### Density of Ti3MoSi4 (Pmmm) as a function of biaxial strain in the (010) plane

The target is a density of 5.06 g/cm³ for Ti3MoSi4 (Pmmm), with a tolerance of 0.01 g/cm³. The setting varied is biaxial strain in the (010) plane, and each point is calculated with PET-OMat-S in UPET. The accessible settings are limited to -2.25, -1.5, -0.75 and 0 %.

At 0 %, the first calculation yields 4.99 g/cm³. The value so far is too low. Since stretching a crystal usually lowers its density, the next run uses -0.75 %, which gives 5.03 g/cm³. A straight line through the two latest results crosses the target at roughly -1.31 %. With -1.5 % as the nearest available setting, the run gives 5.06 g/cm³. This is within the tolerance, so the search ends after three runs.